This section describes a search for the biaxial strain in the (001) plane that brings the birefringence of CdF2 (fluorite) to 0.0057, with a tolerance of 0.0010. All runs use PBEsol in VASP. Runs are possible at the following settings only: -3.6, -2.4, -1.2 and 0 %.

Starting at 0 %, the first result is 0.0000.

With the first run made at a limit of the range and its value too low, settings on only one side are left for consideration. -2.4 % is selected next. The result is 0.0177.

A linear estimate places the target at about -0.8 %. Since -1.2 % is the nearest setting available, the next run is made there, with a result of 0.0059.

With this result inside the tolerance, the search is complete after three runs.

All runs described above are listed in the table below in the order in which they were carried out.

\begin{tabular}{lr}
\hline
strain (\%) & birefringence, extraordinary less ordinary index \\
\hline
0 & 0.0000 \\
-2.4 & 0.0177 \\
-1.2 & 0.0059 \\
\hline
\end{tabular}